At which pressure does the density of Zr2HfTiSe8 (R3m) come to 7.147 g/cm³, within 0.020 g/cm³? Calculations with PBEsol, carried out in VASP, are used to answer this. A run may be performed at each of the settings 0, 2, 4 and 6 GPa, but at no other setting.

A first run is made at 4 GPa. It gives 7.299 g/cm³.

It is known that pressure raises the density. As the value so far is too high, the next setting lies on the side this indicates, and the run at 2 GPa gives 7.146 g/cm³.

This result is acceptable within the tolerance, which ends the search.